Determination of the biaxial strain in the (100) plane that sets the density of VFe2Sn (I4/mmm)

Target: a density of 8.506 g/cm³ for VFe2Sn (I4/mmm), within 0.008 g/cm³. Parameter: biaxial strain in the (100) plane. Method: PBE in GPAW. Runs are limited to 0, +0.5, +1 and +1.5 %.

A first calculation at +1.5 % yields 8.403 g/cm³. Given that the present value is too low and that stretching a crystal usually lowers its density, the appropriate next setting is +1 %. It gives 8.453 g/cm³. The linear estimate is +0.47 %. The next run is therefore at +0.5 %, and it gives 8.504 g/cm³. This is within the tolerance, and the search ends.